This section looks for an effective hole mass of 0.40 mₑ, within 0.01 mₑ, among 8 crystals that contain nitrogen. We compute the effective hole mass of each candidate separately, with PBEsol in PySCF 2.15.1. All structures were first relaxed with r2SCAN. The calculations here used those structures.

The following table lists the band gap of the candidates. All values come from earlier calculations.

| candidate | structure | band gap (eV) |
|---|---|---|
| SiGe4SnN8 | Pm | 1.983 |
| InB2PN2 | P3m1 | 0.339 |
| GaB3N4 | P-43m | 3.643 |
| B3P2N | P3m1 | 0.790 |
| Y5GaN6 | P-6m2 | 0.978 |
| GaB2PN2 | P3m1 | 0.695 |
| TiZnN2 | P3m1 | 1.023 |
| Sc5GaN6 | P-6m2 | 0.939 |

The choice follows a trend seen in earlier results for crystals that contain nitrogen. Those with a larger band gap mostly have a larger effective hole mass.

Sc5GaN6 is calculated first. It gives 0.30 mₑ. The value falls short of the target. A larger band gap is called for. Y5GaN6 has 0.978 eV and gives 0.30 mₑ. Too low. The next candidate should have a larger band gap. TiZnN2, at 1.023 eV, gives 0.40 mₑ. This is the crystal that was looked for. The search took three runs.